At which pressure does the density of states near the Fermi level of Lu (hcp) come to 1.59 states/eV per atom, within 0.01 states/eV per atom? Calculations with PBEsol, performed in VASP 6.6.1, are used to answer this. Only the following settings can be evaluated: 0, 2, 4 and 6 GPa.

The starting point is 0 GPa. The result there is 1.64 states/eV per atom. The first run used the setting at one end of the available range, and its result was too high. Only settings on one side therefore remain, and the next run uses 4 GPa. It gives 1.57 states/eV per atom.

Using a linear estimate from the last two runs, the target lies at about 2.9 GPa. The nearest available setting, 2 GPa, gives 1.59 states/eV per atom. The result agrees with the target of 1.59 states/eV per atom within the tolerance, so no further runs are needed.